Screening crystals that contain molybdenum by shear modulus

We calculate the shear modulus of 10 crystals that contain molybdenum one after another, with SevenNet-l3i5 in SevenNet 0.13.0, until one lands within 3.00 GPa of 103.49 GPa. Earlier calculations give the volume per atom of each candidate:

```
candidate           volume per atom (Å³)
Hf3Mo2N5 (Immm)                   11.269
AlMoN2 (P3m1)                     11.540
TiMo6 (Fmmm)                      15.951
TiMoN2 (Pmm2)                     10.210
HfMo2N3 (P6_3/mmc)                10.956
Cr3FeCoMoB4 (Pm)                   9.294
HfMo2N3 (P-6m2)                   10.653
WMoN2 (P-3m1)                     10.296
TiMo3 (P2/m)                      15.796
MnWMoB2 (Cmmm)                    10.625
```

Earlier results on crystals that contain molybdenum guide the selection. Where the volume per atom is larger, the shear modulus is mostly lower. The candidate Cr3FeCoMoB4 goes first and gives 127.86 GPa. The result exceeds the target. We move to a larger volume per atom and pick HfMo2N3 (P-6m2) (10.653 Å³), which gives 100.84 GPa. The result matches the target of 103.49 GPa within the tolerance. This is the crystal the search looks for.